The target is a mean nearest-neighbour distance of 2.526 Å for Ga2TeSe (single layer), within 0.004 Å. The corresponding share of Se replaced by S is located by a sequence of PET-OMat-S calculations in UPET 0.3.1. Only the settings 0, 33.3, 66.7 and 100 % are accessible to the calculations.

Starting at 33.3 %, the calculation returns 2.519 Å. This is too low, and a single run does not show in which direction to move. A second run is therefore made at 66.7 %, giving 2.511 Å. The straight line through the two most recent results meets the target at roughly 4 %. At 0 %, the nearest setting that can be used, the calculation gives 2.538 Å. No available setting meets the tolerance. The neighbouring settings 0 % and 33.3 % bracket the target of 2.526 Å, and of these 33.3 % comes closest, with 2.519 Å. Interpolating linearly between them gives an estimate of about 21 %.

For reference, the runs described above are tabulated below in the sequence in which they were carried out.

| share replaced (%) | mean nearest-neighbour distance (Å) |
|---|---|
| 33.3 | 2.519 |
| 66.7 | 2.511 |
| 0 | 2.538 |